Screening of crystals that contain strontium by formation energy

Goal: find among 11 crystals that contain strontium one with a formation energy of −2.5747 eV/atom within 0.1000 eV/atom. Candidates are calculated one after another using PBE in GPAW. Known mean nearest-neighbour distances from earlier calculations, listed by candidate:

```
candidate     structure  mean nearest-neighbour distance (Å)
Sr2TiTaO6         Fm-3m                                2.169
SrCaCr2Bi4         P4mm                                3.117
BaSr2Ti3O9         P3m1                                2.060
SrMgI4             R-3m                                3.030
Sr2CdP2            Ibam                                2.842
Sr4Sn2BiSbP4       I4mm                                2.694
SrAl2SnO6           R32                                1.985
Sr3CaSe4           Cmmm                                3.083
BaSrTi2O6        P4/mmm                                2.146
SrCaTi2O6        P4/mmm                                2.112
Sr2ZrTiO6          Pmm2                                2.094
```

Guide for this search: among crystals that contain strontium, those with a larger mean nearest-neighbour distance mostly have a higher formation energy. This comes from earlier results. First: SrCaCr2Bi4. Result: −0.1846 eV/atom. Too high. So the next pick has a smaller mean nearest-neighbour distance. SrCaTi2O6, with 2.112 Å, gives −3.0896 eV/atom. Linear estimate from the last two results: mean nearest-neighbour distance of about 2.290 Å. Nearest remaining candidate: Sr2TiTaO6, 2.169 Å. Result: −3.0300 eV/atom. The value is too low, so the search moves to a larger mean nearest-neighbour distance. Sr4Sn2BiSbP4 has 2.694 Å, and its result is −0.7191 eV/atom. No crystal found. Expected mean nearest-neighbour distance: between 2.169 Å and 2.694 Å, going by the results and the rule used to guide the search. No candidate left to try lies in that interval. Best result was Sr2TiTaO6, with −3.0300 eV/atom.